Goal of this search: a maximum zone-centre vibration frequency of 192.09 cm⁻¹ for TiPt8 (I4/mmm), with a tolerance of 0.80 cm⁻¹. The setting varied is share of Pt replaced by Au. Calculations use EAM in LAMMPS. For this search, the available settings are 37.5, 50, 87.5 and 100 %. Values in between cannot be calculated.

Run one is at 50 %. It yields 218.33 cm⁻¹. Too high, then. With one run, the direction is not yet clear. We try 100 % next and get 189.81 cm⁻¹. The target lies between the results at 50 % and 100 %. So 87.5 %, between the two, comes next. It gives 191.75 cm⁻¹. It meets the tolerance. In total the search took three runs. For exactly 192.09 cm⁻¹, interpolation between runs gives about 87.0 %.